### The density of ZrN (rock salt) as a function of share of Zr replaced by In

Calculations with PBEsol in VASP serve to find the share of Zr replaced by In that brings the density of ZrN (rock salt) to 8.486 g/cm³, to within 0.060 g/cm³. Calculations are available only at 0, 25, 50, 75 and 100 %, so the answer must be chosen from these settings.

In the first run, at 25 %, the value obtained is 7.595 g/cm³. The value is too low so far, and the direction of change is not yet known, so 75 % is tried next. The result is 8.019 g/cm³. As the previous step helped but did not suffice, the setting is moved on to 100 %. The result is 8.511 g/cm³. The target of 8.486 g/cm³ is thereby reached within the tolerance, after three runs in total. Interpolating between the calculated settings, 8.486 g/cm³ itself corresponds to roughly 98.7 %.